# Screening crystals that contain strontium for density of states near the Fermi level

Which of 8 crystals that contain strontium has a density of states near the Fermi level of 1.0 states/eV per atom, to within 0.1 states/eV per atom? The density of states near the Fermi level is obtained candidate by candidate from r2SCAN+rVV10 calculations in the unnamed plane-wave code. The table below lists the volume per atom of each candidate, taken from earlier calculations.

```
candidate                  volume per atom (Å³)
Sr2NbPbO6 (P4/mmm)                        14.60
Sr2Ti2Sb2OF2 (I4/mmm)                     19.38
Sr2Ti2P2OF2 (I4/mmm)                      16.81
Sr2ZrNbO6 (P4/mmm)                        13.62
SrCuSO (Cmcm)                             18.63
SrLaTi2O6 (I-42m)                         11.94
Sr2Bi2Te5 (P-3m1)                         36.91
SrPbO3 (cubic perovskite)                 14.99
```

For crystals that contain strontium, previous results show a higher density of states near the Fermi level in most cases where the volume per atom is larger. This relation directs the search.

Sr2Ti2P2OF2 is taken first and gives 0.4 states/eV per atom.

This is too low, so a crystal with a larger volume per atom is taken next: Sr2Bi2Te5, whose volume per atom is 36.91 Å³. It gives 1.0 states/eV per atom.

The result matches the target of 1.0 states/eV per atom within the tolerance, so this is the crystal that was looked for.